The task is to find, among 16 crystals of space group R-3m that contain oxygen, one with a band gap within 0.1 eV of 6.0 eV. Each candidate requires a separate PW91 calculation in SIESTA.

The table lists the volume per atom of each candidate as obtained in earlier calculations.

| candidate | volume per atom (Å³) |
|---|---|
| LiGaO2 | 9.32 |
| Mg6ZnO7 | 9.80 |
| MgCuO2 | 9.81 |
| NaNbO2 | 11.29 |
| La4HfTi3O14 | 13.48 |
| AuAsO2 | 14.95 |
| LiRhO2 | 9.77 |
| NaTlO2 | 14.27 |
| AuPO2 | 13.60 |
| AlCuO2 | 10.26 |
| La4Hf3TiO14 | 14.13 |
| TlAuO2 | 15.03 |
| LiAlO2 | 8.39 |
| NiO | 9.18 |
| Mg2Ga3InO8 | 11.62 |
| InCuO2 | 14.43 |

In earlier results for crystals of space group R-3m that contain oxygen, the band gap mostly falls as the volume per atom rises: a larger volume per atom goes with a smaller band gap. The candidates are chosen accordingly.

Calculation begins with La4HfTi3O14, which gives 3.0 eV. Too low. Next: LiGaO2, with a smaller volume per atom (9.32 Å³). Result: 3.6 eV. The value is below the target, which calls for a smaller volume per atom. LiAlO2, at 8.39 Å³, gives 6.0 eV. This is the crystal sought. The search is complete after three runs.